**Searching films that contain iridium for a given density of states near the Fermi level**

Here we look for a crystal among 10 films that contain iridium with a density of states near the Fermi level of 1.467 states/eV per atom, within 0.050 states/eV per atom, calculating the density of states near the Fermi level with PBE in VASP 6.6.1 candidate by candidate. Here are the candidates together with their mean nearest-neighbour distance, as found in earlier calculations.

| candidate | crystal structure | film | mean nearest-neighbour distance (Å) |
|---|---|---|---|
| PtIr(100) | C2/m | 9.0 Å | 2.6884 |
| IrMoO5(010) | Amm2 | 3.9 Å | 1.8685 |
| CoIr(11-20) | R-3m | 5.3 Å | 2.4825 |
| RhIrO4(100) | Cmmm | 12.8 Å | 1.9661 |
| Nb2Co3Ir3(111) | – | 9 Å, Co at the surface | 2.5534 |
| NbIrGe(001) | Pnma | 7.5 Å | 2.5526 |
| Co3Ir2(001) | Immm | 6.5 Å | 2.4717 |
| Co4Ir(100) | C2/m | 7.3 Å | 2.4448 |
| Ni2PtIrSi4(010) | – | 12 Å, Pt at the surface | 2.3435 |
| PtIrSi2(010) | P2_1/m | 7.2 Å | 2.3582 |

As a guide, earlier results show that films that contain iridium with a larger mean nearest-neighbour distance mostly have a higher density of states near the Fermi level.

A first calculation for PtIrSi2(010) yields a density of states near the Fermi level of 0.431 states/eV per atom. Too low. Moving to a larger mean nearest-neighbour distance, the next choice is PtIr(100) (2.6884 Å), which yields 1.490 states/eV per atom. PtIr(100) meets the target with 1.490 states/eV per atom, after two runs in all.